**Control of the density of BaMg2Sb2 (P-3m1) by the pressure**

Using LAK in VASP, we determine the pressure at which BaMg2Sb2 (P-3m1) attains a density of 4.55 g/cm³, to within 0.02 g/cm³. We compute this quantity only at 0, 1.5, 3 and 4.5 GPa.

We start at 0 GPa and obtain 4.24 g/cm³.

So far the value is too low. The known trend that pressure raises the density points toward 1.5 GPa, and the run there produces 4.40 g/cm³.

A linear estimate from the last two runs puts the target near 2.9 GPa, so we run at 3 GPa, the closest available setting, and obtain 4.54 g/cm³.

This run satisfies the tolerance and completes the search.